Which biaxial strain in the (100) plane gives ZrP2S6 (Fdd2) a volume per atom of 28.3 Å³ within 0.1 Å³? Runs with PET-MAD-S 1.6 in UPET answer this. Only the settings -2.4, -1.2, 0, +1.2 and +2.4 % are available for runs.

First run at 0 % gives 28.0 Å³. It is known that stretching a crystal usually gives it more volume. With the value too low, this favours +1.2 %, which gives 28.3 Å³. That matches 28.3 Å³ within tolerance, and the search stops here, after two runs.